Question: which biaxial strain in the (100) plane gives Zn3CdSe4 (Pmm2) a mean nearest-neighbour distance of 2.489 Å, within 0.001 Å? It is answered by runs with Stillinger-Weber in LAMMPS. Runs can be done only at 0, +1.2, +2.4 and +3.6 %.

At +2.4 %, the first run gives 2.498 Å. So far the result is too high, and stretching a crystal usually moves its atoms apart. This points to 0 % as the next setting. It gives 2.474 Å. Drawing a straight line through the last two results puts the target at about +1.5 %, so +1.2 % is run next and gives 2.489 Å. That result is close enough to the target of 2.489 Å, and the search stops after three runs.